We sought the biaxial strain in the (001) plane at which the strain normal to the plane of Ti3MoSi2C6 (C2) reaches 2.49 % to within 0.20 %, using r2SCAN calculations in the unnamed code. Runs are available at -2, -1, +1 and +2 % and at no other settings.

The search started at +2 %, where the value obtained was -2.40 %. The value obtained so far was too low. Since a crystal that is stretched in a plane usually gets thinner across it, the next run used +1 %, which gave -1.21 %.

A linear estimate based on the last two runs places the target near -2.1 %. We therefore calculated at -2 %, the closest available setting, and obtained 2.39 %. With this value inside the tolerance, the search was concluded.